The search concerns 11 sheets that contain tantalum, of which one with a work function of 4.98 eV (within 0.03 eV) is wanted. Each work function is calculated separately with PBE+D3(BJ) in VASP 6.6.1. Values of the mean nearest-neighbour distance, obtained in earlier calculations, are given for each candidate in the following table.

<table>
<tr><th>candidate</th><th>form</th><th>mean nearest-neighbour distance (Å)</th></tr>
<tr><td>TaBiSe2S2</td><td>single layer</td><td>2.5747</td></tr>
<tr><td>Ta2NiSe5</td><td>2 layers</td><td>2.4680</td></tr>
<tr><td>Ta2CS2</td><td>2 layers</td><td>2.3278</td></tr>
<tr><td>Ta2NiS5</td><td>single layer</td><td>2.3427</td></tr>
<tr><td>Hf3TaSe7S</td><td>single layer</td><td>2.5872</td></tr>
<tr><td>Ta2PdSe4S2</td><td>2 layers</td><td>2.4654</td></tr>
<tr><td>TaVTe4</td><td>single layer</td><td>2.7292</td></tr>
<tr><td>Ta2ReMoS8</td><td>2 layers</td><td>2.4140</td></tr>
<tr><td>TiTaSe2S2</td><td>single layer</td><td>2.4809</td></tr>
<tr><td>Ta2PdS6</td><td>2 layers</td><td>2.4031</td></tr>
<tr><td>TaWMoS6</td><td>2 layers</td><td>2.4134</td></tr>
</table>

The choice is guided by earlier results for sheets that contain tantalum, in which those with a larger mean nearest-neighbour distance mostly have a smaller work function.

TaWMoS6 is calculated first and yields 5.78 eV. The result exceeds the target, and a candidate with a larger mean nearest-neighbour distance is therefore chosen, namely TaVTe4 (2.7292 Å). It yields 4.47 eV. From a linear estimate through the last two results, the target corresponds to a mean nearest-neighbour distance of about 2.6063 Å. The closest remaining candidate is Hf3TaSe7S, with 2.5872 Å, which yields 4.97 eV. The crystal sought is thus found after three runs.